## Search over pressure for a chosen volume per atom of Mg2Ge (antifluorite)

This section looks for the pressure that gives Mg2Ge (antifluorite) a volume per atom of 21.89 Å³, within 0.04 Å³. All runs use PBE in Quantum ESPRESSO 7.5. Calculations are available only at 0, 0.5, 1 and 1.5 GPa.

The first run is at 0 GPa. It gives 22.01 Å³. A result that is too high calls for a change of setting. The change is chosen because pressure lowers the volume per atom. 0.5 GPa is taken next. It yields 21.80 Å³. The search ends without a match. The results for the adjacent settings 0 GPa and 0.5 GPa bracket the target of 21.89 Å³. Both miss the tolerance. The nearer result is 21.80 Å³, from 0.5 GPa. A straight line between them crosses the target at about 0.29 GPa.